We are looking among 8 crystals of space group P6_3/mmc that contain tungsten for one with a density of states near the Fermi level of 0.762 states/eV per atom, to within 0.020 states/eV per atom. Each candidate is calculated separately with PBE in VASP.

Before starting, it helps to have the volume per atom of each candidate at hand. These values come from earlier calculations:

| candidate | volume per atom (Å³) |
|---|---|
| ZrWN2 | 11.296 |
| WMoN2 | 10.193 |
| AlWN2 | 9.513 |
| WN | 10.217 |
| AlW2N | 12.993 |
| RuWN2 | 10.199 |
| Co3W | 11.551 |
| Rh3W | 14.352 |

A useful guide for crystals of space group P6_3/mmc that contain tungsten: in earlier results, a larger volume per atom mostly came with a higher density of states near the Fermi level. We choose candidates with this in mind.

We begin with AlW2N and obtain 0.509 states/eV per atom.

To bring the value up we choose a larger volume per atom: Rh3W has 14.352 Å³ and gives 0.775 states/eV per atom.

This is within the tolerance, so the search ends with this crystal after two runs.